The pressure at which B2SbAs (P-4m2) attains a prescribed lattice parameter a

We determine the pressure for which the lattice parameter a of B2SbAs (P-4m2) comes to 3.47 Å, within 0.01 Å, by a sequence of calculations with PBEsol in VASP. At settings other than 0, 4, 8 and 12 GPa, no runs could be done.

A first run is made at 0 GPa. It gives 3.54 Å.

It is known that pressure usually shortens the lattice parameters. With the current value too high, the search therefore moves to 4 GPa, where the result is 3.50 Å.

A straight line fitted through the two latest points meets the target near 7.0 GPa. The closest setting available, 8 GPa, yields 3.47 Å.

With this value the tolerance is met, and the search is complete.